There are 9 crystals of three elements to choose from. The aim is an elastic constant C13 of 148.4 GPa, within 0.7 GPa. Candidates are calculated one after the other with PBE+D3(BJ) in CP2K 2026.2. The table below gives the mean nearest-neighbour distance for each candidate. These values come from earlier calculations.

| candidate | mean nearest-neighbour distance (Å) |
|---|---|
| CsBiO2 (R-3m) | 2.63 |
| Bi2SeO2 (I4/mmm) | 2.54 |
| Cd2TeSe (R3m) | 2.70 |
| Bi2SO2 (I4/mmm) | 2.51 |
| BiSbTe3 (R3m) | 3.08 |
| LaAlTe3 (P3m1) | 2.82 |
| CdSnAs2 (I-42d) | 2.65 |
| Al2GaN3 (I-4m2) | 1.90 |
| InAlSb2 (R3m) | 2.71 |

Earlier results for crystals of three elements show a pattern. Those with a larger mean nearest-neighbour distance mostly have a lower elastic constant C13. This guides our choice among them.

The first crystal tried is Cd2TeSe. The result is 32.2 GPa. This is below the target. A smaller mean nearest-neighbour distance should help. Al2GaN3 has a mean nearest-neighbour distance of 1.90 Å, and its result is 148.0 GPa. Al2GaN3 meets the target. Its value is 148.0 GPa.